At which biaxial strain in the (001) plane does the density of MgZnO2 (Pmn2_1) come to 4.07 g/cm³, within 0.01 g/cm³? Calculations with PET-OMat-S in UPET answer this. Only the settings -0.8, 0, +0.8 and +1.6 % can be used for the calculations.

The first run, at 0 %, gives 4.10 g/cm³. So far the result is too high. It is known that stretching a crystal usually lowers its density, and this points to +0.8 % as the next setting. That run gives 4.07 g/cm³. The value falls within the tolerance of the target, which completes the search in two runs.